## Search among films with (10-10) faces for a target ionisation energy

Among 11 films with (10-10) faces, we looked for an ionisation energy of 6.11 eV to within 0.10 eV, calculating one candidate at a time with PBE0@PBE in GPAW 26.7.0. Structure relaxation had been done in advance, with PBE.

The band gap of each candidate was already known from earlier calculations and is listed below.

\begin{tabular}{lrrr}
\hline
candidate & crystal structure & film & band gap (eV) \\
\hline
ZnO(10-10) & wurtzite & 8.5 Å & 3.35 \\
AlGa5N6(10-10) & P31m & 9.6 Å & 3.87 \\
NaSrP(10-10) & P-62m & 20.0 Å & 1.87 \\
Zn3TeSe2(10-10) & – & 10 Å, Te at the surface & 2.65 \\
AlN(10-10) & wurtzite & 13.5 Å & 4.65 \\
BN(10-10) & wurtzite & 8.8 Å & 5.92 \\
MgCd2O3(10-10) & P-3m1 & 5.6 Å & 2.55 \\
GaP(10-10) & wurtzite & 6.7 Å & 2.97 \\
CdTe(10-10) & wurtzite & 16.1 Å & 2.38 \\
Rb2SnF6(10-10) & P-3m1 & 21.4 Å & 8.20 \\
SiGe(10-10) & wurtzite & 6.8 Å, H-capped & 2.31 \\
\hline
\end{tabular}

Earlier results for films with (10-10) faces showed that those with a larger band gap mostly have a higher ionisation energy. This guided the choice of candidates.

A first calculation for Rb2SnF6(10-10) gave 9.70 eV.

The value was above the target. We moved to a smaller band gap and took AlGa5N6(10-10) (3.87 eV), which gave 7.15 eV.

Following a straight line through the last two points, we aimed for a band gap of about 2.10 eV. The nearest remaining crystal, SiGe(10-10) at 2.31 eV, gave 5.27 eV.

A linear estimate gave about 3.01 eV for the band gap. The closest candidate left was GaP(10-10), with 2.97 eV, and it came out at 6.13 eV.

That matched the target of 6.11 eV, and no further crystals were checked.